We searched for the pressure that brought the minimum direct gap of AlAgO2 (R3m) to 1.685 eV, within 0.007 eV, using PBE calculations performed with Quantum ESPRESSO. The grid of settings comprised 0, 1.5, 3 and 4.5 GPa only.

A first calculation was made at 0 GPa and gave 1.599 eV. Since the result from the extreme setting used first was too low, all remaining candidates lay on one side of it. The run with 1.5 GPa followed and yielded 1.645 eV.

A straight line through the last two runs reached the target at about 2.8 GPa. The nearest available setting was 3 GPa, which gave 1.688 eV. This was within the tolerance, and the search ended.